Here is our question. At which thickness of a film with (11-20) faces does the work function of Re (hcp) reach 4.633 eV, within 0.003 eV? We answer it with PBE calculations in GPAW. Only the following settings can be chosen for a run: 5.5, 6.9, 8.3 and 9.7 Å.

The first run is at 8.3 Å. It gives 4.426 eV. We are too low. A single run cannot show the right direction. The second run, at 6.9 Å, gives 4.634 eV. This value lies within the tolerance. The search ends after two runs.